A search among crystals that contain lithium for a given mean nearest-neighbour distance

The question here is which of 11 crystals that contain lithium has a mean nearest-neighbour distance of 1.7672 Å, within 0.0500 Å. The mean nearest-neighbour distance is calculated one candidate at a time with MACE-MPA-0 in MACE.

Known values of the mean atomic mass for the candidates are collected in this table.

| candidate | mean atomic mass (u) |
|---|---|
| LiTi2SbO6 (R3) | 32 |
| NaLiNb2Se6 (R32) | 69 |
| Li2SiO3 (Cmc2_1) | 15 |
| LiNbO3 (C2/c) | 30 |
| Li8TiO6 (P6_3cm) | 13 |
| LiCdPO4 (I-4) | 31 |
| SrLi4N2 (I4_1/amd) | 20 |
| LiSbS2 (P3m1) | 48 |
| LiGaO2 (P4/mmm) | 27 |
| NaLi2TlTe3 (P4/mmm) | 89 |
| Li3Cd (Fm-3m) | 33 |

Earlier results for crystals that contain lithium show that those with a higher mean atomic mass mostly have a larger mean nearest-neighbour distance. This guides the choice of the next candidate. The first candidate is NaLiNb2Se6, and its mean nearest-neighbour distance comes out as 2.6075 Å. The result lies above the target. We therefore move to a lower mean atomic mass and calculate LiGaO2 (27 u), which yields 1.9407 Å. A straight line through the last two results places the target at a mean atomic mass of about 16 u. The closest remaining candidate is Li2SiO3 (15 u), which gives 1.7408 Å. This crystal therefore meets the requirement, which completes the search.